# The biaxial strain in the (110) plane at which ZnSnP2 (I-42d) reaches a target mean nearest-neighbour distance

At which biaxial strain in the (110) plane does the mean nearest-neighbour distance of ZnSnP2 (I-42d) reach 2.4080 Å, within 0.0010 Å? PBEsol calculations in VASP answer this. Only 0, +1, +2 and +3 % are available as settings for the runs.

We start at 0 % and obtain 2.4011 Å. The current result is too low. We use the fact that stretching a crystal usually moves its atoms apart and choose +2 % as the next setting. This run gives 2.4154 Å. The linear estimate from the last two runs points to about +1.0 %. We run at +1 %, the closest available setting, and obtain 2.4082 Å. With this run the target 2.4080 Å is met within the tolerance. The search is complete after three runs.